Which of 8 crystals of space group Cmcm that contain oxygen has a band gap of 1.0 eV, within 0.1 eV? This is found by calculations with PBE+U in SIESTA 5.4.2, one candidate at a time.

The volume per atom of each candidate is known from earlier calculations. The values are listed below.

| candidate | volume per atom (Å³) |
|---|---|
| CdSeO4 | 14.621 |
| MnSO4 | 12.309 |
| TiSiO4 | 11.311 |
| CuSeO4 | 12.631 |
| TaVO5 | 16.301 |
| TaNbO5 | 19.199 |
| MgSeO4 | 12.803 |
| FeSO4 | 11.753 |

Earlier results for crystals of space group Cmcm that contain oxygen show that those with a larger volume per atom mostly have a smaller band gap. This is used to guide the choice. For TiSiO4, taken first, a band gap of 2.0 eV is found. The value is too high. The next candidate, CdSeO4, has a larger volume per atom (14.621 Å³). For it, 1.4 eV is obtained. A straight line through the last two results puts the target at a volume per atom of about 16.828 Å³. Of the crystals left, TaVO5 comes nearest, with 16.301 Å³. It gives 1.0 eV. With this crystal, the search is complete after three runs.